This search looks for the biaxial strain in the (001) plane at which the mean nearest-neighbour distance of GaAs (zinc blende) comes to 2.4333 Å, within 0.0010 Å, using PBEsol in VASP 6.6.1. We can run calculations only at -3, -2, -1 and 0 %.

Starting at 0 %, the calculation gives 2.4512 Å. The current result is too high, and stretching a crystal usually moves its atoms apart. The next run therefore uses -2 % and yields 2.4335 Å. With the result inside the tolerance around the target of 2.4333 Å, the search finishes after two runs.